The task is to identify which of 10 crystals that contain tantalum has an effective hole mass of 0.856 mₑ, within 0.050 mₑ. The effective hole mass is calculated with revTPSS in VASP 6.6.1, one candidate at a time.

Values of the band gap from earlier calculations are listed below for all candidates.

```
candidate  structure  band gap (eV)
TaCu3S4        P-43m          1.955
Na3TaS4        I-43m          2.291
TaAgO3          R-3c          1.798
Ca2Ta2O7       Fd-3m          2.355
Li2TaAsO6        R-3          2.863
Li2TaSbO6        R-3          3.172
TaTl3Se4       I-43m          2.215
LiTaO3           R-3          4.485
Ba2Ta2O7       Fd-3m          1.210
TaNbN2            C2          0.452
```

Earlier results for crystals that contain tantalum show that those with a larger band gap mostly have a larger effective hole mass. This guides the choice of candidates.

1. The search begins with TaTl3Se4, which gives 0.754 mₑ.
2. The value is below the target. A larger band gap is therefore sought, and Na3TaS4 (2.291 eV) is calculated next, giving 0.849 mₑ.

This crystal therefore meets the target of 0.856 mₑ, and the search concludes after two runs.